Problem: which of 14 crystals that contain platinum has a maximum zone-centre phonon frequency without LO shift of 138.98 cm⁻¹, to within 10.00 cm⁻¹? We calculate the maximum zone-centre phonon frequency without LO shift with PBE in CP2K 2026.2, one candidate at a time.

From earlier calculations we have the following values of bulk modulus for the candidates.

```
candidate     structure  bulk modulus (GPa)
PtP2               C2/c              131.13
PtSn2          fluorite               88.12
CdPtS2           P4/mmm              101.05
Al3CuPt            P3m1              123.63
NiPtSi            I-4m2              186.98
PdPtSe2           P-3m1              113.76
PtS            P4_2/mmc              130.61
TiAlCoPt           Pmmm              185.71
PtBi4            P4/nbm               57.37
PtIrWMo            Pmm2              310.11
Ti2NbPt         Heusler              172.01
CoPt2Si6         I4/mmm              155.81
LaPtBi     half-Heusler               77.30
Al2Pt      antifluorite              129.96
```

Among crystals that contain platinum, a higher bulk modulus has so far mostly gone with a higher maximum zone-centre phonon frequency without LO shift. This guides the choice of the next candidate.

Starting with Ti2NbPt, we find a maximum zone-centre phonon frequency without LO shift of 240.36 cm⁻¹.

The value exceeds the target. Next is Al3CuPt, with a lower bulk modulus, namely 123.63 GPa. The calculation gives 360.85 cm⁻¹.

This is a step in the wrong direction: Al3CuPt moved away from the target even though the bulk modulus suggested otherwise. We carry on. With the result above the target, we continue with PtBi4, whose bulk modulus is lower at 57.37 GPa. It gives 105.09 cm⁻¹.

A straight line through the last two results puts the target at a bulk modulus of about 66.15 GPa. Of the crystals left, LaPtBi comes nearest (77.30 GPa), and it gives 128.91 cm⁻¹.

Fitting a straight line to the last two results points to a bulk modulus of about 85.73 GPa. The nearest candidate left is PtSn2 with 88.12 GPa, and we find 135.57 cm⁻¹.

The search ends here, since this is the crystal we wanted.